Using the unnamed code at the PBE level, we search for the uniaxial strain along z at which the volume per atom of CsPbBr3 (cubic perovskite) equals 42.2 Å³ within 0.1 Å³. In the present work, only the settings -3, -2.4, -1.8, -1.2, -0.6 and 0 % were accessible to calculation.

A first calculation is made at 0 %, giving 43.3 Å³. The current value is too high. As stretching a crystal usually gives it more volume, the appropriate next setting is -0.6 %, for which the calculation returned 43.0 Å³.

From a linear estimate through the last two points, the target is expected near -2.20 %. We therefore run at -2.4 %, the closest available setting, and obtain 42.2 Å³. With this result inside the tolerance, the search is complete after three runs in total.

The table below lists each of the runs discussed, in the order of execution.

| strain (%) | volume per atom (Å³) |
|---|---|
| 0 | 43.3 |
| -0.6 | 43.0 |
| -2.4 | 42.2 |